### Finding the biaxial strain in the (0001) plane at which SrPtTeO6 (P312) reaches a target density

At what biaxial strain in the (0001) plane is the density of SrPtTeO6 (P312) 6.40 g/cm³, to within 0.02 g/cm³? We find out with MACE-MPA-0 calculations in MACE. Runs are possible only at -4.5, -3, -1.5 and 0 %.

We start at 0 % and get 6.30 g/cm³. The value so far is too low. Since stretching a crystal usually lowers its density, the next run uses -3 %. It gives 6.52 g/cm³. A straight line through the last two runs reaches the target near -1.4 %. The nearest available setting is -1.5 %, which gives 6.41 g/cm³. This lies within the tolerance, so the search ends after three runs.